### Steering the electron affinity of ZrPbBr6 (single layer) with the biaxial strain in its plane

At what biaxial strain in its plane does the electron affinity of ZrPbBr6 (single layer) reach 4.229 eV, within 0.005 eV? Calculations with r2SCAN in GPAW answer the question. The calculations could be run only at -3, -1.5, 0, +1.5 and +3 %.

We start at -1.5 %. The result is 4.196 eV. Too low, then. One point alone does not reveal the direction, so the next run is at -3 %. It returns 4.179 eV. A linear estimate from the last two runs puts the target near +1.4 %. We run at +1.5 %, the nearest setting. The result is 4.245 eV. Drawing a straight line through the last two results points to about +0.4 %. The closest setting we can use is 0 %. It gives 4.219 eV. Here the search comes up empty. The target of 4.229 eV falls between the results of the neighbouring settings 0 % and +1.5 %. Neither one is close enough. 0 % comes nearest, with 4.219 eV. Interpolating in a straight line suggests the target would be reached at about +0.6 %.